Finding a crystal with a target longitudinal speed of sound among crystals of space group P4mm

Which of 10 crystals of space group P4mm has a longitudinal speed of sound of 5.52 km/s, within 0.05 km/s? We calculate the longitudinal speed of sound of one candidate at a time with PBEsol in the unnamed code. Earlier calculations already give the volume per atom of each candidate, listed below.

```
candidate  volume per atom (Å³)
TiAlCoRh                  12.96
AlRhRuW                   13.83
Al3NiPtRh                 13.07
Al3NiAgIr                 13.70
NiCu2Ag                   12.40
TaAlRhRu                  14.35
Nb2Si2CN                  11.41
TiTaGe2                   16.15
TaAlCoNi                  12.59
TaWMo2N2                  11.94
```

In earlier results for crystals of space group P4mm, candidates whose volume per atom is larger mostly have a longitudinal speed of sound that is lower. This guides which one the search tries.

TiTaGe2 goes first, with a longitudinal speed of sound of 5.20 km/s.

Too low. We turn to TaAlRhRu, whose volume per atom is smaller at 14.35 Å³, and obtain 5.51 km/s.

This is the crystal the search is after, found after two runs.